Selection of a crystal with a given formation energy from crystals that contain iridium

A formation energy of -2.400 eV/atom, to within 0.090 eV/atom, is sought among 8 crystals that contain iridium. One candidate at a time is calculated with PBE+U in VASP.

For each candidate, the mean atomic mass is available in advance, as shown below.

```
candidate,mean atomic mass (u)
Sr4MnIrO8 (P4/mmm),51.8
Sr2CoIrO6 (P-1),52.2
GdHo3Ir14C6 (P6/mmm),142.3
Eu2Al9Ir3 (Cmcm),80.2
GdZn6Cu2Ir4 (Immm),111.2
EuIrRuP2 (P3_221),101.4
LiEuIr (Pnma),117.0
VAg3IrO5 (P1),64.7
```

The choice is guided by earlier results for crystals that contain iridium, in which the formation energy is mostly higher where the mean atomic mass is higher.

For GdHo3Ir14C6, the first candidate, a formation energy of -0.010 eV/atom is calculated. As the value lies above the target, VAg3IrO5 is selected, having a lower mean atomic mass of 64.7 u. It gives -1.108 eV/atom. Since the result is too high, a lower mean atomic mass is required. The candidate Sr4MnIrO8 (51.8 u) gives -2.532 eV/atom. By a straight line through the last two points, the target lies near a mean atomic mass of 53.0 u. Sr2CoIrO6, with 52.2 u, comes closest and gives -2.125 eV/atom. On the basis of the results obtained and the rule by which the search was guided, the wanted crystal is expected to have a mean atomic mass between 51.8 u and 52.2 u. No untried candidate falls within this range, and the search is therefore closed without a match. The closest result, -2.532 eV/atom, was obtained for Sr4MnIrO8.